### Films that contain chromium: locating a crystal with a chosen net spin moment per atom

Target: a net spin moment per atom of 1.91 μB, within 0.08 μB. Candidates: 13 films that contain chromium. Method: LDA in CP2K, one candidate per run. The crystal structures were relaxed with PBEsol beforehand.

Earlier calculations provide the following values of density of states near the Fermi level.

```
candidate            crystal structure                     film  DOS within 0.2 eV of the Fermi level (states/eV per atom)
Ti2CrN3(001)                      Immm                   17.5 Å                                                      0.846
CrSb(11-20)                  NiAs type                    7.9 Å                                                      0.585
Cr6Co(111)                           –  11 Å, Co at the surface                                                      1.208
CrMoSi2(001)                      P2_1                    4.7 Å                                                      0.876
Cr2SbAs(100)                    Pmn2_1                    7.3 Å                                                      0.695
CrTe(10-10)                  NiAs type                    7.0 Å                                                      0.457
Cr2SbTe(11-20)                   P-6m2                    8.0 Å                                                      0.574
CrMo3C2N2(11-20)                 P-3m1                    4.2 Å                                                      0.749
CrB2(11-20)                     P6/mmm                    7.4 Å                                                      0.612
MnCrTe2(11-20)                   P-3m1                    8.2 Å                                                      0.551
CrB(001)                          Cmcm                    4.3 Å                                                      0.785
Ti3V10Cr2C10(11-20)                  –   7 Å, Cr at the surface                                                      0.748
Ti8Cr4C3O3(110)                      –   7 Å, Cr at the surface                                                      1.346
```

In earlier results for films that contain chromium, a smaller net spin moment per atom mostly comes with a higher density of states near the Fermi level. Candidates are chosen with this in mind.

A first calculation, for Ti3V10Cr2C10(11-20), gives 0.13 μB. Since this is too low, a crystal with a lower density of states near the Fermi level is taken next: CrTe(10-10), with a density of states near the Fermi level of 0.457 states/eV per atom, which gives 1.95 μB. This is the crystal sought. In total, two runs were made.